The aim here is a mean nearest-neighbour distance of 2.5696 Å for SrMnSbF (P4/nmm), to within 0.0004 Å, by adjusting the strain along [001] under uniaxial stress. Each trial is a calculation with PBEsol in VASP 6.6.1. The calculations can only be carried out at a fixed set of settings, namely -3, -1.5, 0, +1.5 and +3 %.

The first run, at -3 %, gives 2.5680 Å. It is known that stretching a crystal usually moves its atoms apart. Because the result obtained so far is too low, the next run uses 0 %, and it yields 2.5717 Å. The last two points, joined by a straight line, suggest about -1.7 %. So the next run is at -1.5 %, the nearest setting, with a result of 2.5698 Å. The value now falls within the accepted range around the target, so the search is complete after three runs.